### Search for the biaxial strain in the (0001) plane that sets the mean nearest-neighbour distance of CaZnO2 (P3m1)

The aim is to find the biaxial strain in the (0001) plane at which CaZnO2 (P3m1) has a mean nearest-neighbour distance of 2.260 Å, within 0.002 Å. The mean nearest-neighbour distance is calculated with PET-OMat-S in UPET. Calculations are available only at -2, -1, 0, +1 and +2 %.

A first calculation at +2 % gives 2.294 Å. Given that stretching a crystal usually moves its atoms apart and that the present value is too high, the next run uses 0 %. Its result is 2.271 Å. The last two runs, joined by a straight line, point to about -1.0 %. At -1 %, the nearest available setting, the result is 2.261 Å. This run is within the tolerance, and the search concludes after three runs.